Calculations with the unnamed plane-wave code at the PBEsol level are used to find the share of In replaced by Y at which In2O3 (Pbcn) has a lattice parameter c of 5.7975 Å ± 0.0080 Å. Runs exist for 0, 25, 62.5, 75 and 100 % only. Other settings are not covered.

A first calculation at 62.5 % gives 5.7804 Å. The result is too low. A second point at 75 % is needed to establish the direction. It gives 5.8000 Å. This value meets the target within the tolerance, and the search is finished after two runs.